The aim is to find which of 8 films with (100) faces has a surface energy of 2.3 J/m² to within 0.1 J/m². Candidates are taken one at a time and calculated with PET-OMat-S+D3(BJ) in UPET.

The table below gives the mean nearest-neighbour distance for each candidate, taken from earlier calculations.

```
candidate	crystal structure	film	mean nearest-neighbour distance (Å)
GaIn2Sb3(100)	I-4m2	6.8 Å	2.77
GaAlP2(100)	P-4m2	5.8 Å	2.34
GaInAg2Se4(100)	I-4	6.0 Å	2.45
Al4GaAs5(100)	Imm2	4.0 Å	2.41
AlGaO3(100)	C2/m	17.7 Å	1.81
Y2Sc2InN5(100)	C2/m	18.8 Å	2.23
Mg2SiSnN4(100)	I-4	7.1 Å	1.86
GaInN2(100)	Pmn2_1	5.1 Å	1.95
```

In films with (100) faces, as earlier results show, the surface energy mostly decreases as the mean nearest-neighbour distance becomes larger. This served as our guide in the search.

1. For Mg2SiSnN4(100), the first candidate, the calculated surface energy is 3.1 J/m².
2. Too high, so we move to a larger mean nearest-neighbour distance. The candidate Y2Sc2InN5(100) has 2.23 Å and gives 3.0 J/m².
3. The result is above the target. We therefore pick GaInAg2Se4(100), whose mean nearest-neighbour distance is larger at 2.45 Å, and obtain 0.7 J/m².
4. A linear estimate from the last two results gives a mean nearest-neighbour distance of about 2.30 Å. The closest remaining candidate is GaAlP2(100), at 2.34 Å. It gives 1.1 J/m².

The search is stopped at this point. Taken together, the results and the search rule place the mean nearest-neighbour distance of the wanted crystal between 2.23 Å and 2.34 Å, with 2.3 J/m² as the aim. No untried candidate has a mean nearest-neighbour distance inside that interval. The nearest value we obtained was 3.0 J/m², for Y2Sc2InN5(100).